Our goal here is a distance to the site's neighbours of 2.492 Å for NiSi2 (fluorite), within 0.020 Å. We vary the share of Si replaced by Bi and calculate each setting with LDA in VASP. Here the calculations cover 0, 6.25, 12.5 and 25 % and no other settings.

Running first at 12.5 %, we get 2.557 Å. We need a lower value but can't tell the direction from one run, so we check 0 %. It gives 2.321 Å. Fitting a straight line to the last two results, we land at roughly 9.1 %. The closest setting is 6.25 %, and there we get 2.502 Å. That falls inside the tolerance around the target, and we are done after three runs.

Below, the runs appear in the order we made them, each one as described above.

| share replaced (%) | mean distance to neighbours (Å) |
|---|---|
| 12.5 | 2.557 |
| 0 | 2.321 |
| 6.25 | 2.502 |